## Searching crystals that contain boron for a given minimum direct gap

Which of 13 crystals that contain boron has a minimum direct gap of 10.3 eV? A deviation of up to 0.1 eV is accepted. The minimum direct gap is computed with G0W0@PBE in VASP, for one crystal after another. Structure relaxation was done in a separate step with PBEsol. The mean atomic mass of every candidate is already known and is listed below.

```
candidate    structure  mean atomic mass (u)
Ga2InBN4            Cm                 40.14
BAs        zinc blende                 42.87
AlB2As3           Imm2                 45.56
B2SbAs           P-4m2                 54.58
BN            wurtzite                 12.41
Sc2GaBN4          P3m1                 28.31
AlBP2            P-4m2                 24.93
InBN2            I-42d                 38.41
B3PN2            I-4m2                 15.24
GaBAs2             R3m                 57.59
B3SbAs2           P3m1                 50.67
Al2BAs3          I-4m2                 48.26
InB3N4           P-43m                 25.41
```

For crystals that contain boron, earlier results show a trend. Where the mean atomic mass is higher, the minimum direct gap is mostly smaller. The choice of candidates follows this trend.

1. Candidate one is GaBAs2. It yields 0.9 eV.
2. The result lies below the target. The search moves to a lower mean atomic mass. The next candidate is BN, with 12.41 u. It yields 10.3 eV.

The sought crystal has been found. No further candidates are checked.